Which pressure gives Ti2TeSe2S (P3m1) a lattice parameter c of 12.184 Å? We accept results within 0.050 Å. The calculations use SIESTA with LDA. Only a fixed set of settings can be used. These are 0, 2, 4 and 8 GPa.

We start at 2 GPa. The result is 12.101 Å.

With the value too low, and knowing that pressure usually shortens the lattice parameters, we choose 0 GPa. This run gives 12.332 Å.

There is no setting between 0 GPa and 2 GPa. The target, 12.184 Å, falls between their results, but neither is close enough. The best we can do is 2 GPa, which gives 12.101 Å. If the value changed linearly between the two, it would reach the target at about 1.3 GPa.